Here is the search for a formation energy of -0.616 eV/atom, within 0.040 eV/atom, among 13 crystals that contain zinc. Each candidate was calculated in turn with PBE in GPAW.

The mean atomic mass was already known for every candidate, as listed below.

| candidate | structure | mean atomic mass (u) |
|---|---|---|
| ZnPt3 | Cu3Au type | 163 |
| MgZnSiGeN4 | P1 | 31 |
| ZnAg6Si | Pmm2 | 93 |
| Mg2Zn2SiGeO8 | Imm2 | 29 |
| ZnCu2SiO4 | P-3m1 | 36 |
| ZnGeAsP | I2_12_12_1 | 61 |
| Mg2Zn2SeS3 | Pm | 44 |
| Zn4HgTe5 | Imm2 | 110 |
| Zn3Pb3Se4S2 | P4mm | 100 |
| ZnSiSbP | Pmm2 | 62 |
| Zn3Sn5SeS7 | P3m1 | 68 |
| Zn2TeSe | P-4m2 | 84 |
| CeYZn2Cu2P4 | Pc | 61 |

For crystals that contain zinc, previous results suggest that the mean atomic mass and the formation energy mostly rise together. Candidates with a higher mean atomic mass should therefore have a higher formation energy, and I chose on that basis.

Zn2TeSe came first and gave -0.569 eV/atom. That is too high, so the next candidate needed a lower mean atomic mass: Zn3Sn5SeS7, with 68 u. It gave -0.455 eV/atom. With Zn3Sn5SeS7, the value went the wrong way despite the rule of thumb. The mean atomic mass evidently isn't the whole story. Since the result was too high, I moved to a crystal with a lower mean atomic mass, ZnGeAsP (61 u), and got -0.193 eV/atom. Contrary to the rule of thumb, ZnGeAsP ended up further from the target, so other things besides the mean atomic mass matter too. Since the result was too high, I moved to a crystal with a lower mean atomic mass, MgZnSiGeN4 (31 u), and got -0.633 eV/atom. Since this is within the tolerance, this crystal is the answer, found after four runs.